Target: a formation energy of -0.3084 eV/atom, within 0.0400 eV/atom, among 12 crystals of space group P2_1/m. Calculations are r2SCAN+rVV10 in the unnamed plane-wave code, one candidate per run.

Here is the mean nearest-neighbour distance of each candidate, as known from earlier work:

```
candidate  mean nearest-neighbour distance (Å)
Pt2SiGe                                 2.4345
CdSnO2                                  2.1087
Sn3Se3S                                 2.6594
WMoTeS3                                 2.4532
ZnSnO2                                  2.0257
ReWTeS3                                 2.4350
NiPdSiGe                                2.3595
NiPtSiGe                                2.3605
Ni2SiGe                                 2.2864
Ge2TeS                                  2.5136
WSnTeS3                                 2.5009
Ge2SeS                                  2.4604
```

Among crystals of space group P2_1/m, a larger mean nearest-neighbour distance has mostly gone with a higher formation energy in earlier results, so I let that guide the choice.

For Ge2TeS, the first candidate, the result is -0.1326 eV/atom.

To bring the value down I chose Pt2SiGe, whose mean nearest-neighbour distance of 2.4345 Å is smaller. Its result is -0.5834 eV/atom.

The linear estimate from the last two results is a mean nearest-neighbour distance of about 2.4828 Å. The closest remaining candidate is WSnTeS3, at 2.5009 Å, which gives -0.3343 eV/atom.

This is within tolerance, so the search ends here after three runs.